The band gap of HfSiGe2O8 (Pm) depends on the biaxial strain in the (001) plane. Using PBEsol in SIESTA 5.4.2, we search for the setting that brings it to 1.536 eV, within 0.009 eV. Only the settings -1.6, -0.8, 0, +0.8 and +1.6 % can be used in the calculations.

We begin at −0.8 % and obtain 1.660 eV.

Too high so far. To find out which way the value moves, we try 0 % and obtain 1.615 eV.

From the last two runs, a linear estimate gives about +1.40 %. The next run is made at +1.6 %, the setting closest to it, with the result 1.540 eV.

With this value the target of 1.536 eV is met within the tolerance, and the search is finished.

The runs described in this section are listed below in chronological order.

```
strain (%)  band gap (eV)
−0.8                1.660
0                   1.615
1.6                 1.540
```